Sought is a crystal among 10 crystals that contain indium whose effective electron mass lies within 0.020 mₑ of 0.471 mₑ. Calculations use r2SCAN in VASP, one candidate after another. The crystal structures were relaxed beforehand with another method, PBE+D3(BJ). Earlier calculations give the following values of band gap for the candidates.

```
candidate	structure	band gap (eV)
LiInPCl	R3m	1.30
InAgCl4	C2/m	2.23
GaInSe2	R3m	0.75
GaInTeSe	R3m	0.76
AlInAg2Cl8	P-1	2.32
GaIn3TeSe3	P3m1	0.75
InSb3S6	R3m	0.58
InSbSe3	R3m	0.53
GaIn3Se2S2	P3m1	0.92
GaIn2Se3	C2/m	1.15
```

For crystals that contain indium, earlier results suggest that a larger band gap mostly comes with a larger effective electron mass. The candidates are picked with this in mind.

The search begins with InAgCl4, which gives 0.496 mₑ.

Since the value is too high, the search moves to a smaller band gap. The choice is LiInPCl (1.30 eV), which gives 0.474 mₑ.

That matches the target of 0.471 mₑ, and the search stops after two runs.